Using UPET with PET-OMAD-S, we calculate the longitudinal speed of sound of one candidate at a time until one of the 11 crystals of four elements comes within 0.20 km/s of 4.09 km/s. Here are the candidates together with their known mean atomic mass.

| candidate | mean atomic mass (u) |
|---|---|
| ScAl2GaN4 (R-3m) | 28 |
| LiIn2AgTe4 (I-4) | 107 |
| Al2InAs2P (P3m1) | 58 |
| Ga2TeSeS (Cc) | 76 |
| GaAuSnS4 (I-4) | 73 |
| Si2Ge4SnPb (Cm) | 84 |
| GaIn3As2P2 (R3m) | 78 |
| Li6CrSiO8 (Pm) | 16 |
| ZnCd2TeS2 (P3m1) | 80 |
| SrMg2InGe (I4mm) | 65 |
| Y3Sc2Al3N8 (Cm) | 34 |

We can use what is known about crystals of four elements. In earlier results, those with a higher mean atomic mass mostly had a lower longitudinal speed of sound, and we choose the next candidate accordingly.

We begin with Ga2TeSeS, which gives 3.17 km/s. Since we are below the target, we move to a lower mean atomic mass. The candidate is SrMg2InGe (65 u), and it gives 4.23 km/s. This crystal meets the target of 4.09 km/s within the tolerance, so it is the one we were looking for. The search took two runs.